A target defect formation energy in platinum vacancies

Here's the question. We have 13 platinum vacancies. Which one has a defect formation energy of 0.94 eV, within 0.10 eV? We calculate the defect formation energy with PBE in the unnamed code, one candidate at a time. We already know the outward shift of the neighbours of each candidate from earlier calculations. Here they are.

| candidate | crystal structure | defect | mean outward shift of neighbours (Å) |
|---|---|---|---|
| Al3CuPt | P3m1 | Pt vacancy, +2% biaxial strain in the (0001) plane, cell of 44 atoms | -0.078 |
| ZrPt3Si4 | Pm | Pt vacancy (site 1 of 3), cell of 31 atoms | -0.186 |
| TiPtSn | half-Heusler | Pt vacancy, cell of 23 atoms | -0.104 |
| Pt2Si3 | P6_3/mmc | Pt vacancy, cell of 29 atoms | -0.140 |
| TiPt | Pmma | Pt vacancy, cell of 31 atoms | -0.031 |
| Ni2PdPt | Pmmm | Pt vacancy, cell of 31 atoms | -0.062 |
| NiPtSiGe | P2_1/m | Pt vacancy, cell of 31 atoms | -0.081 |
| Pd2Pt2Si3Ge | Pm | Pt vacancy (next to 2 Ge, 4 Pd and 4 Si), cell of 31 atoms | -0.095 |
| Cu3AgPt | R3m | Pt vacancy, cell of 34 atoms | -0.047 |
| PdPtSiGe | Pmc2_1 | Pt vacancy, cell of 31 atoms | -0.095 |
| GaHg2PtPb2 | R-3m | Pt vacancy, cell of 23 atoms | -0.060 |
| Pt4Se7S | – | Pt vacancy (site 3 of 3), sheet, cell of 23 atoms | -0.095 |
| BaSrPt2Sb6 | Amm2 | Pt vacancy (site 2 of 2), cell of 29 atoms | 0.060 |

Earlier results on platinum vacancies tell us something. Outward shifts of the neighbours and defect formation energies mostly move in opposite directions there. A larger outward shift of the neighbours points to a lower defect formation energy. That guides the search.

The first run is the Pt vacancy in ZrPt3Si4, and it gives 1.35 eV. Too high. So next we want a larger outward shift of the neighbours. That's the Pt vacancy in TiPtSn, at -0.104 Å. It gives 3.47 eV. That's the wrong way for the Pt vacancy in TiPtSn, even though the rule of thumb said otherwise. So the outward shift of the neighbours isn't everything. The search goes on. Since the result was above the target, I moved to the Pt vacancy in BaSrPt2Sb6, with a larger outward shift of the neighbours of 0.060 Å, and got 0.88 eV. So this is the crystal we were looking for.